The task is to find, among 11 crystals of space group I4mm that contain chlorine, one with a volume per atom of 32.039 Å³ to within 0.900 Å³. I run PET-OMat-S in UPET for one candidate after another. Below, each candidate is listed with its mean atomic mass, which I already have.

| candidate | mean atomic mass (u) |
|---|---|
| Cs2YInBrCl5 | 73 |
| Cs2SnICl5 | 77 |
| Hf4Si4P2ICl | 88 |
| Li6VBr7Cl | 46 |
| Cs2InBiBrCl5 | 85 |
| Cs2ScInBrCl5 | 68 |
| Cs2SnI5Cl | 117 |
| Sr4H4Br3Cl | 52 |
| Cs2InBiBr5Cl | 102 |
| Sr4H4BrCl3 | 45 |
| Cs2NiBrCl5 | 65 |

I choose the next candidate using a trend seen earlier for crystals of space group I4mm that contain chlorine: where the mean atomic mass is higher, the volume per atom is mostly larger as well.

For Cs2InBiBrCl5, the first candidate, the volume per atom comes out as 39.358 Å³.

That is too high, so I take a crystal with a lower mean atomic mass next: Cs2ScInBrCl5, whose mean atomic mass is 68 u. It gives 35.606 Å³.

A straight line through the last two results puts the target at a mean atomic mass of about 52 u. Of the candidates left, Sr4H4Br3Cl comes nearest, with 52 u, and it gives 21.848 Å³.

A linear estimate from the last two results gives a mean atomic mass of roughly 64 u. The closest remaining candidate is Cs2NiBrCl5 (65 u), which yields 32.248 Å³.

With this crystal the search is complete after four runs.